### Finding a target elastic constant C44 among crystals of space group Fm-3m

Which of 11 crystals of space group Fm-3m has an elastic constant C44 of 21 GPa, within 3 GPa? The elastic constant C44 is calculated with PET-OMAD-S in UPET, one candidate at a time.

For each candidate, the volume per atom is known from earlier work. The table collects these results.

| candidate | volume per atom (Å³) |
|---|---|
| Sr6TiO8 | 16.44 |
| Li3Zn | 15.85 |
| Cs2AgBiBr6 | 35.00 |
| Rb2SeBr6 | 31.88 |
| Ba2ZnWO6 | 13.27 |
| Ba2TiSnO6 | 13.29 |
| NaSbF6 | 18.79 |
| Ta3Nb | 17.64 |
| Cs2SeBr6 | 33.76 |
| Rb2InAgBr6 | 32.00 |
| K2SeBr6 | 30.78 |

The choice follows a trend seen in earlier results for crystals of space group Fm-3m. Those with a larger volume per atom mostly have a lower elastic constant C44.

The search begins with NaSbF6, which gives an elastic constant C44 of 4 GPa. This lies below the target. We therefore try Ba2ZnWO6, whose volume per atom is smaller, at 13.27 Å³. Its result is 79 GPa. From the last two results, a linear estimate gives a volume per atom of about 17.54 Å³. Among the remaining crystals, Ta3Nb is nearest, at 17.64 Å³. The calculation gives 24 GPa. The crystal matches the target within the tolerance. The search ends.